The question was at which biaxial strain in the (001) plane the mean nearest-neighbour distance of Rb2S (antifluorite) reached 3.388 Å, within 0.002 Å. I answered it with calculations using MACE-MPA-0 in MACE. The calculations could only be run at -3, -2, -1 and 0 %.

Starting at -3 %, I got 3.344 Å.
The result so far was too low, and stretching a crystal usually moves its atoms apart. That pointed to -1 % as the next setting, which gave 3.372 Å.
The last two runs, joined by a straight line, pointed to about +0.1 %. The closest setting I could use was 0 %, and it gave 3.387 Å.
The result was within the tolerance, which ended the search after three runs.